Using PBEsol in VASP, we look for the biaxial strain in the (001) plane that brings the density of Ge3Sn3N8 (Pm) to 5.954 g/cm³, within 0.009 g/cm³. Here the calculation accepts only a few settings, namely -2.25, -1.5, -0.75 and 0 %.

The first run, at 0 %, gives 5.789 g/cm³. The value so far is too low. Since stretching a crystal usually lowers its density, we move to −0.75 %, which gives 5.844 g/cm³. We fit a straight line to the last two runs and read off about −2.25 %. The run at −2.25 %, nearest to that, gives 5.960 g/cm³. The result matches 5.954 g/cm³ within the tolerance, which ends the search.